The task is to find the pressure at which the band gap of SeC (Pnma) reaches 2.218 eV, within 0.040 eV. We answer this with r2SCAN+D3(BJ) calculations in the unnamed code. Calculations are limited to this set: 0, 0.5, 1 and 1.5 GPa.

The first run, at 0 GPa, gives 2.706 eV.

The first run, at the outermost setting, gave a value that is too high. With that, the search can only move in one direction. Next comes 1 GPa, with a result of 2.206 eV.

The result lies within the tolerance, which completes the search.

For the record, interpolation between runs gives about 0.976 GPa for exactly 2.218 eV.